Which biaxial strain in the (0001) plane brings the Fermi velocity of TiMoN2 (P-3m1) to 3.267 ×10⁵ m/s within 0.009 ×10⁵ m/s? AM05 runs in Elk decide it. Geometries come from an earlier relaxation with PBE. Runs are possible only at 0, +0.5, +1 and +1.5 %.

Beginning at 0 %: 3.392 ×10⁵ m/s. Too high at the first run, which used the outermost setting. The next run therefore uses +0.5 % and gives 3.331 ×10⁵ m/s. A straight line through the last two runs reaches the target near +1.02 %. The nearest available setting is +1 %, which gives 3.270 ×10⁵ m/s. That meets the target of 3.267 ×10⁵ m/s within tolerance after three runs. Search complete.

The runs described above are listed below in the order they were made.

\begin{tabular}{lr}
\hline
strain (\%) & mean Fermi velocity (×10⁵ m/s) \\
\hline
0 & 3.392 \\
0.5 & 3.331 \\
1 & 3.270 \\
\hline
\end{tabular}